# Selecting from crystals of space group P3m1 by elastic constant C12

Using PBE+D3 in SIESTA, we calculate the elastic constant C12 of 8 crystals of space group P3m1 one at a time until one comes to 41.0 GPa, within 0.9 GPa. From earlier calculations, the candidates have these values of volume per atom:

| candidate | volume per atom (Å³) |
|---|---|
| Zn3CdSe4 | 24.61 |
| Zn2TeSe | 26.42 |
| Zn3CdO4 | 13.24 |
| AlGaSbP | 25.03 |
| ZnCdSeS | 23.59 |
| AlGaSbAs | 26.58 |
| Ca2AsCl | 29.76 |
| Cd2HgTe3 | 35.60 |

Among crystals of space group P3m1, a larger volume per atom has mostly gone together with a lower elastic constant C12 in earlier results, and we use this to choose. Our first choice is AlGaSbAs. Its elastic constant C12 is 39.0 GPa. To bring the value up, we pick Zn2TeSe, whose volume per atom of 26.42 Å³ is smaller. This yields 39.0 GPa. Since this falls short, we choose a candidate with a smaller volume per atom, namely AlGaSbP (25.03 Å³). Its result is 40.6 GPa. That matches 41.0 GPa within the tolerance, so this crystal is the one sought, found after three runs.